# Adjusting biaxial strain in the (110) plane to reach a chosen volume per atom in GaAs (zinc blende)

The question is at which biaxial strain in the (110) plane the volume per atom of GaAs (zinc blende) comes to 23.57 Å³, within 0.07 Å³. The runs use PBEsol in GPAW. The available settings are -1, 0, +1 and +2 %. No other setting can be run.

Start at 0 %. The run gives 23.03 Å³.

Result so far: too low. From physics, stretching a crystal usually gives it more volume. The search therefore continues with +1 %, which gives 23.36 Å³.

Drawing a straight line through the last two results points to about +1.6 %. The next run is at +2 %, the nearest possible. It gives 23.70 Å³.

The search ends without a match. The target 23.57 Å³ lies between the results for +1 % and +2 %. These are neighbouring settings. Both results miss the tolerance. Setting +2 % comes closest, at 23.70 Å³. Linear interpolation gives about +1.6 %.